Search over biaxial strain in the (0001) plane for a target strain normal to the plane of GaInO3 (R32)

For GaInO3 (R32), the biaxial strain in the (0001) plane is varied until the strain normal to the plane comes to -0.94 %, within 0.10 %. The calculations use PET-OMat-S in UPET. Runs are possible at -1, -0.5, +0.5 and +1 % only.

The search begins at -1 %, which gives 0.96 %.

The result so far is too high, and a crystal that is stretched in a plane usually gets thinner across it. This points to +0.5 %. Result: -0.55 %.

A straight line through the last two runs reaches the target at about +0.89 %. The nearest available setting is +1 %, which gives -1.00 %.

This matches the target within tolerance. Three runs in total.